## Finding the strain along [0001] under uniaxial stress at which In2AsP (R3m) reaches a target volume per atom

At which strain along [0001] under uniaxial stress does the volume per atom of In2AsP (R3m) reach 27.185 Å³, within 0.010 Å³? I answer this with GFN1-xTB calculations in tblite. Runs are available at -1, -0.5, 0, +0.5 and +1 % and at no other settings.

Run one, at -1 %: 27.134 Å³. My current result is too low, and stretching a crystal usually gives it more volume. I therefore chose 0 % and obtained 27.241 Å³. The linear estimate from the last two runs is about -0.52 %. I run the closest setting, -0.5 %, and get 27.187 Å³. This result lies within the tolerance of the target, and I stop after three runs.